Exercise: the share of Al replaced by Ga that gives AlAgO2 (R-3m) a chosen lattice parameter c

Problem: for AlAgO2 (R-3m), which share of Al replaced by Ga brings the lattice parameter c to 18.37 Å within 0.02 Å? Each trial is an r2SCAN+D3(BJ) calculation in the unnamed plane-wave code. Runs are possible only at 0, 33.3, 66.7 and 100 %.

At 66.7 %, the first run gives 18.50 Å. Too high. A single run does not tell the direction, so we try 33.3 % as well and get 18.42 Å. By a straight line through the last two runs, the target lies at about 12 %. Running 0 %, the closest available, yields 18.34 Å. Result: no setting found. The neighbours 0 % and 33.3 % bracket 18.37 Å, both outside the tolerance, and 0 % comes closer, at 18.34 Å. Interpolating linearly, 18.37 Å would be reached at about 12 %.